This search looks for the strain along [100] under uniaxial stress that gives SrHfAl2O6 (Imm2) a density of 6.876 g/cm³, within 0.008 g/cm³. Each run is a calculation with SevenNet-0+D3(BJ) in SevenNet. The calculations could be run only at -4.5, -3, -1.5 and 0 %.

A first run at 0 % returns 6.711 g/cm³. The result is too low. Basic physics says that stretching a crystal usually lowers its density. This makes -3 % the sensible next setting. It returns 6.819 g/cm³. By a linear estimate, the target lies near -4.6 %. The next run uses the closest setting, -4.5 %. It returns 6.873 g/cm³. The search ends at -4.5 %, with a value of 6.873 g/cm³. It met the target after three runs.